Which of the crystals of space group I-42d comes closest to the wanted band gap

We want to find, among 11 crystals of space group I-42d, one whose band gap is 0.8 eV to within 0.1 eV. Each candidate is calculated in turn with r2SCAN+D3(BJ) in GPAW. The crystal structures used here had been relaxed beforehand with PBEsol. For guidance, the table below gives the known mean atomic mass of each candidate.

```
candidate  mean atomic mass (u)
MgSiN2                     20.1
CdSnAs2                    95.2
ZnGeN2                     41.5
LiGaTe2                    83.0
AlCuS2                     38.7
ZnGeP2                     50.0
LiAlTe2                    72.3
MgGeN2                     31.2
GaCuSe2                    72.8
GaCuTe2                    97.1
GaAgTe2                   108.2
```

For crystals of space group I-42d, earlier results suggest that the mean atomic mass and the band gap mostly move in opposite directions, so those with a higher mean atomic mass tend to have a smaller band gap. This guides the choice. Starting with ZnGeP2, the band gap is 1.4 eV. That is too high, so a crystal with a higher mean atomic mass is next: LiAlTe2, whose mean atomic mass is 72.3 u. It gives 2.7 eV. For LiAlTe2 the result went away from the target despite its mean atomic mass, a reminder that the rule of thumb is only rough. The search continues. Because the result is too high, we choose GaCuTe2 next, whose mean atomic mass of 97.1 u is higher. Its value is 0.8 eV. Since the result agrees with the target value, 0.8 eV, within the tolerance, this is the crystal we wanted.